# Choosing the strain along [001] under uniaxial stress that gives Zr2N2O (P1) a target minimum direct gap

Suppose we need Zr2N2O (P1) with a minimum direct gap of 1.93 eV, within 0.01 eV. Which strain along [001] under uniaxial stress achieves this? Calculations with PBE in VASP 6.6.1 will tell. Calculations are available only at the following settings: -4.5, -3, -1.5 and 0 %.

The first run, at 0 %, gives 1.96 eV. Our first choice was an extreme setting, and it produced a value that is too high. Only one side of the range is left to search. Running -3 % gives 1.88 eV. Fitting a straight line to the last two results puts the target at roughly -1.1 %. Running at -1.5 %, the nearest setting, gives 1.93 eV. We have reached the target of 1.93 eV within the tolerance, so we stop.

Below, the runs just described are set out in the order they were performed.

\begin{tabular}{lr}
\hline
strain (\%) & minimum direct gap (eV) \\
\hline
0 & 1.96 \\
-3 & 1.88 \\
-1.5 & 1.93 \\
\hline
\end{tabular}